The pressure at which the minimum direct gap of W2Mo2Se5S3 (P3m1) reaches 1.434 eV, within 0.010 eV, was determined by calculations with r2SCAN in GPAW. Before these calculations, the structures were relaxed with PBE+D3(BJ). No runs can be made at settings other than 0, 2, 4, 6 and 8 GPa.

At 0 GPa, the first run gave 1.315 eV.

Since the first run already used an extreme setting and its value came out too low, the search could only continue in one direction. The next run was made at 4 GPa, which gave 1.439 eV.

This lies within the tolerance, and the search was stopped after two runs.